The task is to find, among 14 crystals that contain oxygen, one with a density of 4.13 g/cm³ within 0.30 g/cm³. Each candidate is calculated in turn with PBEsol in VASP. Each candidate's mean atomic mass is listed here:

| candidate | structure | mean atomic mass (u) |
|---|---|---|
| Li16TaNbP8O | R3 | 24.0 |
| CaSnO3 | cubic perovskite | 41.4 |
| FeCoO2 | P2/m | 36.7 |
| ScTaSn2O6 | Fm-3m | 55.9 |
| YTaO4 | P-4m2 | 55.6 |
| BaSrO4 | C2/m | 48.2 |
| NaLiW2O4 | C2/m | 57.7 |
| Ba3SrTaNbO9 | P3m1 | 61.2 |
| NaNbO3 | R3c | 32.8 |
| Sr2MgGe2O7 | P-42_1m | 38.1 |
| MoPbO3 | cubic perovskite | 70.2 |
| AlGaOs4O8 | F-43m | 70.4 |
| Ti2GeSnO8 | Cmm2 | 34.6 |
| ZrNb2Si3O12 | P1 | 30.7 |

To choose the next candidate, use the trend seen earlier for crystals that contain oxygen: those with a higher mean atomic mass mostly have a higher density. Starting with Ba3SrTaNbO9, the result is 6.56 g/cm³. To bring the value down, BaSrO4 is taken next, since its mean atomic mass is lower (48.2 u). The result is 4.18 g/cm³. The search therefore ends here, after two runs, with the crystal that reaches 4.13 g/cm³.